We want the biaxial strain in the (110) plane at which the band gap of Na2Se (antifluorite) reaches 1.92 eV, within 0.01 eV. PBEsol calculations in Quantum ESPRESSO answer this. Only a fixed set of settings is available: -2, -1, 0, +1 and +2 %.

We begin with 0 %. This gives 1.99 eV. Too high. To find the direction we need a second point. At -1 % the result is 2.00 eV.

The step makes things worse. We reverse and try +2 %. This gives 1.85 eV. Fit a straight line to the last two points. It predicts the target at about +0.6 %. At +1 %, the nearest setting, we obtain 1.92 eV. This meets the target. At +1 % the value is 1.92 eV, close enough to 1.92 eV. The search takes four runs.